Screening of crystals of space group P4/mmm that contain sulfur for a target band gap

HSE06@PBE calculations in GPAW are used to identify, among 11 crystals of space group P4/mmm that contain sulfur, a crystal whose band gap equals 0.61 eV within 0.10 eV. One candidate is calculated at a time. The crystal structures were not relaxed in these calculations but taken from a prior relaxation with r2SCAN.

The mean atomic mass of each candidate, known beforehand, is listed below.

| candidate | mean atomic mass (u) |
|---|---|
| Mg2SeS | 39.91 |
| BaHfSO2 | 75.98 |
| Ba2SO | 80.68 |
| HfGeSO2 | 63.04 |
| SrCaS2 | 47.95 |
| KHf2BiS6 | 79.74 |
| Sr2SeS | 71.57 |
| Mg3ZnS4 | 33.32 |
| Ca2SO | 32.05 |
| Pb2SeS | 131.36 |
| Mg2TeS | 52.07 |

Among crystals of space group P4/mmm that contain sulfur, a smaller band gap has mostly been found together with a higher mean atomic mass in earlier work. The selection is guided accordingly. The first candidate, KHf2BiS6, yields a band gap of 0.94 eV. A higher mean atomic mass is sought next because the value is too high, and Ba2SO, with a mean atomic mass of 80.68 u, gives 3.03 eV. The result for Ba2SO moves away from the target, contrary to the rule of thumb, indicating that mean atomic mass alone does not determine the outcome. The search is continued. A higher mean atomic mass is sought next because the value is too high, and Pb2SeS, with a mean atomic mass of 131.36 u, gives 0.63 eV. The search ends with Pb2SeS, whose value of 0.63 eV lies within the tolerance. Three runs were performed in total.